Finding the strain along [0001] under uniaxial stress that gives ZnCd3Te2Se2 (P3m1) a wanted mean nearest-neighbour distance

For ZnCd3Te2Se2 (P3m1), we look for the strain along [0001] under uniaxial stress that brings the mean nearest-neighbour distance to 2.6728 Å, within 0.0009 Å. Each setting is calculated with PBE, using VASP 6.6.1. Only the following settings can be run: -4.5, -3, -1.5 and 0 %.

We start at 0 % and obtain 2.6788 Å.

Current value: too high. Because stretching a crystal usually moves its atoms apart, the search moves toward -3 %. Result: 2.6666 Å.

Drawing a straight line through the last two points puts the target near -1.5 %. We run at -1.5 %, the closest setting, and get 2.6722 Å.

With this, the target 2.6728 Å is met within the tolerance. The search is complete.